The question is at which biaxial strain in the (11-20) plane the band gap of LiO (P6_3/mmc) reaches 5.48 eV, within 0.02 eV. I answered it with G0W0@PBE calculations in VASP. The structures themselves come from an earlier relaxation with PBEsol, not with the method used here. Runs are limited to -3, -1.5, 0, +1.5 and +3 %, and no other settings are available.

First run: 0 %, giving 5.31 eV. That's too low, and from one run there's no telling which way to go, so the second run is at +1.5 %. It gives 5.21 eV.

A straight-line fit to the last two runs points to about −2.6 %. The nearest setting is −3 %, with a result of 5.49 eV. So the answer is −3 %, where the value comes out at 5.49 eV (5.48 eV wanted), after three runs.

All of the runs mentioned so far are collected here, oldest first:

| strain (%) | band gap (eV) |
|---|---|
| 0 | 5.31 |
| 1.5 | 5.21 |
| −3 | 5.49 |